Share of La replaced by Y and the effective electron mass of La2Zr2O7 (Fd-3m)

At which share of La replaced by Y does the effective electron mass of La2Zr2O7 (Fd-3m) reach 0.81 mₑ, within 0.01 mₑ? PBE calculations in CP2K 2026.2 are used to find out. Runs are available only at 0, 25, 50, 75 and 100 %.

Run 1 at 50 %: 0.77 mₑ. The result is below the target. To learn the direction, a run at 25 % follows, which gives 0.81 mₑ. The search is complete after two runs, since this value is within the tolerance.